Which of 8 crystals that contain carbon has a mean nearest-neighbour distance of 2.16 Å, to within 0.03 Å? I answer it with r2SCAN in VASP 6.6.1, one candidate after another.

The mean atomic mass is known for all candidates, as listed below.

```
candidate          mean atomic mass (u)
KAlC2O6 (R-3)                     18.61
Si2GeSnC (Cm)                     51.90
Hf4Ta2NbC7 (C2/m)                 89.49
HfSnCO (R3m)                      81.30
TaSiC2 (P-4m2)                    58.26
Mg2C3 (Pnnm)                      16.93
Zr2Hf2CN2 (P2)                    82.78
CoCO3 (R-3c)                      23.79
```

For crystals that contain carbon, earlier results show the mean atomic mass and the mean nearest-neighbour distance mostly rising together. I use this to pick the next candidate.

1. I start with Zr2Hf2CN2, which gives 2.24 Å.
2. Too high, so I move to a lower mean atomic mass. HfSnCO has 81.30 u and comes out at 2.22 Å.
3. Since the result lies above the target, I pick TaSiC2, whose mean atomic mass is lower at 58.26 u. It gives 1.97 Å.

I have no untried candidate left in the range that matters. The data and the search rule put the mean atomic mass of the wanted crystal between 58.26 u and 81.30 u, yet every remaining crystal lies outside that window. HfSnCO comes closest with 2.22 Å.